Which pressure gives CdSnSe2 (P-6m2) a density of 5.115 g/cm³ within 0.060 g/cm³? Runs with r2SCAN+rVV10 in VASP 6.6.1 answer this. Of all settings, only 0, 1.5, 3 and 6 GPa can be used for runs.

Run 1 at 6 GPa: 5.945 g/cm³. It is known that pressure raises the density. With the value too high, this favours 3 GPa, which gives 5.379 g/cm³.

A straight line through the last two results points to about 1.6 GPa. The nearest setting, 1.5 GPa, gives 5.087 g/cm³. That matches 5.115 g/cm³ within tolerance, and the search stops here, after three runs.